**On the biaxial strain in the (001) plane needed for a given volume per atom in ZrCuPb2 (P4/nmm)**

Calculations with MACE-MPA-0 in MACE 0.3.16 are used to find at which biaxial strain in the (001) plane the volume per atom of ZrCuPb2 (P4/nmm) comes to 22.64 Å³, within 0.04 Å³. Runs could be performed at 0, +1.2, +2.4 and +3.6 % and at no other settings.

A first calculation at 0 % gives 21.89 Å³.
The value so far was too low. Since stretching a crystal usually gives it more volume, the next run moved to +2.4 %, which gave 22.37 Å³.
A straight line through the last two runs reaches the target at about +3.7 %. The nearest available setting is +3.6 %, which gives 22.62 Å³.
That result is within the tolerance, and no further runs were needed.

Listed below, in order of execution, are all the runs discussed so far.

```
strain (%)  volume per atom (Å³)
0                          21.89
2.4                        22.37
3.6                        22.62
```